A crystal with the wanted longitudinal speed of sound among crystals of four elements

We go through 11 crystals of four elements one at a time, computing the longitudinal speed of sound with PBEsol in VASP, until one lands within 0.2 km/s of 8.8 km/s.

Below, the table gives each candidate with its mean nearest-neighbour distance from earlier calculations.

| candidate | structure | mean nearest-neighbour distance (Å) |
|---|---|---|
| Al2Ga3InN6 | P-4m2 | 1.9423 |
| AlIn2As2P | Cm | 2.4598 |
| CsTiTlCl6 | P3m1 | 2.5510 |
| Ga4Si2SeS | I-4 | 2.4016 |
| Al2Ga2B3As7 | I-4m2 | 2.2489 |
| CsKCdSe2 | P-4m2 | 3.0037 |
| AlAgAs2P2 | C2 | 2.3695 |
| MgHgTeSe | P3m1 | 2.6503 |
| Mg2Al3GaO8 | R-3m | 1.9336 |
| ScGa2InO6 | P-3m1 | 1.9800 |
| GaIn3Sb3P | Pm | 2.6198 |

Earlier results for crystals of four elements show that those with a larger mean nearest-neighbour distance mostly have a lower longitudinal speed of sound. This guides the choice of candidates.

Al2Ga3InN6 goes first, with a longitudinal speed of sound of 7.5 km/s.

Too low. We pick Mg2Al3GaO8 with a smaller mean nearest-neighbour distance of 1.9336 Å and obtain 8.9 km/s.

This is the crystal we want, and the search ends.